The question here is which of 11 crystals that contain gallium reaches a maximum zone-centre phonon frequency without LO shift of 250 cm⁻¹, give or take 10 cm⁻¹. We calculated the maximum zone-centre phonon frequency without LO shift one candidate at a time, using MACE-MPA-0 in MACE. For each candidate, the bulk modulus is known from previous calculations:

```
candidate   structure  bulk modulus (GPa)
Al6GaP7           R3m               93.37
Sc5GaN6         P-6m2              155.66
LiGaSiO4         C2/m              124.62
AlGa5As2P4         Cm               80.70
MnGa2O4        spinel              160.60
GaInAg2O4       P-6m2              111.47
Al2GaBAs4        Pmm2               75.61
Sc3Ga2N5         C2/m              196.83
Ga5As4P         I-4m2               68.68
YGaN2              Cm              103.80
AlGaBi2        Pmc2_1               44.35
```

Among crystals that contain gallium, earlier results show that a higher maximum zone-centre phonon frequency without LO shift is mostly found where the bulk modulus is higher. This guided our choice.

First we calculated MnGa2O4: 651 cm⁻¹. Since this is too high, the next candidate should have a lower bulk modulus. We chose Ga5As4P (68.68 GPa) and got 335 cm⁻¹. This is too high, so next we tried a crystal with a lower bulk modulus: AlGaBi2, whose bulk modulus is 44.35 GPa. It gives 248 cm⁻¹. Since this is within the tolerance of the target, we can stop here.